# Search over thickness of a hydrogen-capped film with (11-20) faces for the target minimum direct gap of SiGe3 (R3m)

For SiGe3 (R3m), we vary the thickness of a hydrogen-capped film with (11-20) faces and calculate the minimum direct gap with HSE06@PBE in GPAW until it meets 1.503 eV, within 0.030 eV. The crystal structures come from a prior relaxation with LDA. For this question, the workflow performs runs at 5.9, 7.9, 9.8 and 11.8 Å and at no intermediate setting.

At 9.8 Å, the first calculation yields 1.605 eV. Too high, and with only one run the right direction is unclear, so we probe 5.9 Å, which returns 2.110 eV. The last step went the wrong way, so the next run moves to the other side, to 11.8 Å. It gives 1.496 eV. The result matches the target of 1.503 eV within the tolerance, and the search stops after three runs.